Which of these 16 crystals of four elements reaches a density of 3.65 g/cm³ (within 0.20 g/cm³)? We check one candidate after another with r2SCAN+D3(BJ) calculations in VASP 6.6.1.

Here are the candidates with their known mean atomic mass:

| candidate | structure | mean atomic mass (u) |
|---|---|---|
| InSbTe2Se | R3m | 114.15 |
| Nb2WMoS8 | P3m1 | 60.17 |
| Sr2FeClO3 | P4/nmm | 44.93 |
| TaNbSeS3 | P3m1 | 74.83 |
| TaSnSeS3 | Pm | 79.14 |
| SbAs3Te4Se2 | Pm | 101.49 |
| TaPt2SnSe8 | P2/m | 110.13 |
| Ga4In2Se3S3 | Cm | 70.14 |
| AgCSN | P2_1/m | 41.49 |
| BiAsTe2Se | R3m | 123.61 |
| NbPtSe2S2 | P3m1 | 85.01 |
| W2MoTe3Se3 | Cm | 120.37 |
| Pt5TeSe8S | P3m1 | 117.79 |
| Hf2TaNbTe8 | C2/m | 137.64 |
| GaB3AsN3 | Pmm2 | 27.39 |
| AlB4As2N3 | Cm | 26.21 |

To choose among the candidates, we lean on earlier results for crystals of four elements. In those, a higher mean atomic mass mostly came with a higher density. Our first calculation is for Nb2WMoS8. The result is 5.36 g/cm³. The result is above the target, so we move to a lower mean atomic mass and try AlB4As2N3, at 26.21 u. It gives 3.27 g/cm³. From the last two results, a straight line suggests a mean atomic mass of about 32.38 u. Among the remaining crystals, GaB3AsN3 with 27.39 u is closest. It gives 3.73 g/cm³. So this crystal matches within the tolerance, and the search stops here.